Looking through films with (10-10) faces for a target ionisation energy

Which of 10 films with (10-10) faces has an ionisation energy of 5.90 eV, within 0.20 eV? We calculate the ionisation energy with LAK in VASP, one candidate at a time. Note the two steps: the structures were relaxed with PBEsol, and the properties were calculated afterwards with a different method. The table below collects the band gap of the candidates, taken from earlier calculations.

```
candidate        crystal structure              film  band gap (eV)
ZnSe(10-10)               wurtzite            13.8 Å           2.51
Sn3Se2S(10-10)               P-3m1             3.6 Å           0.24
AlP(10-10)                wurtzite            10.0 Å           2.44
Li2ZrF6(10-10)               P-31m            17.2 Å           7.50
AlN(10-10)                wurtzite            10.8 Å           3.12
Sn3Te2Se(10-10)              P-3m1            15.1 Å           0.21
MgTe(10-10)               wurtzite             7.9 Å           3.21
SiO2(10-10)                 P3_121            10.0 Å           4.52
Ge(10-10)                 P6_3/mmc  13.8 Å, H-capped           1.01
Sc2GaN3(10-10)               P-3m1            10.8 Å           1.35
```

The choice of candidate is guided by earlier results for films with (10-10) faces, in which a larger band gap mostly came with a higher ionisation energy.

1. The search starts with Ge(10-10), which gives 4.36 eV.
2. Too low. The next choice is AlN(10-10), with a larger band gap of 3.12 eV, and it yields 5.88 eV.

This result meets the tolerance, so this crystal is the one we wanted.